# Finding a crystal with a given change in volume per atom among point defects in crystals that contain oxygen

Among 11 point defects in crystals that contain oxygen, we look for a change in volume per atom of 4.27 % with a tolerance of 0.20 %. The change in volume per atom of each candidate is calculated with PBE in the unnamed code, one at a time.

The table below lists the distance to the site's neighbours for each candidate. These values come from earlier calculations.

| candidate | crystal structure | defect | mean distance to neighbours (Å) |
|---|---|---|---|
| HfTiO4 | Cm | Nb-doped, cell of 48 atoms | 2.042 |
| La2O3 | P-3m1 | 5.56% P | 2.779 |
| Sc2ZnGeO6 | R3 | 4.17% F | 2.315 |
| Sc2Si2O7 | C2/m | Sn-doped, cell of 55 atoms | 2.266 |
| Y2BiO2 | I4/mmm | 10% S | 2.514 |
| KBa4Sb3O | Fmmm | La-doped, cell of 36 atoms | 2.162 |
| VMnB2O6 | R-3 | In-doped, cell of 40 atoms | 2.172 |
| Ni3SO6 | R3 | N-doped, cell of 40 atoms | 1.880 |
| Ba2TiSnO6 | Fm-3m | Nb-doped, cell of 40 atoms | 1.996 |
| Ba2ZrSnO6 | Fm-3m | N-doped, cell of 40 atoms | 2.125 |
| ScPO4 | I-4 | Zn-doped, cell of 24 atoms | 1.932 |

Among point defects in crystals that contain oxygen, a larger distance to the site's neighbours mostly goes with a larger change in volume per atom, as earlier results show. We use this to choose among the candidates.

The first candidate is Zn-doped ScPO4. Its change in volume per atom comes out as -7.69 %.

To raise the result, we choose a larger distance to the site's neighbours. The candidate La2O3 with 5.56% P (2.779 Å) gives 4.82 %.

The value exceeds the target, so a crystal with a smaller distance to the site's neighbours comes next. For Y2BiO2 with 10% S, with 2.514 Å, the result is 4.14 %.

The result lies within the tolerance around the target, which makes this crystal the answer to the search.